Biaxial strain in the (11-20) plane needed for a chosen density in CoNiPd (P3m1)

For CoNiPd (P3m1), we look for the biaxial strain in the (11-20) plane that brings the density to 10.088 g/cm³, to within 0.010 g/cm³, using EAM calculations in LAMMPS 22 Jul 2025. For this, the options are -3, -2, -1 and 0 %, with nothing outside that list.

We start at 0 %, which gives 9.881 g/cm³. The current value is too low. It is known that stretching a crystal usually lowers its density, so -1 % is the sensible next setting. It gives 9.987 g/cm³. A straight line through the last two runs reaches the target at about -2.0 %. The nearest available setting is -2 %, which gives 10.085 g/cm³. This result is within tolerance, and the search is done.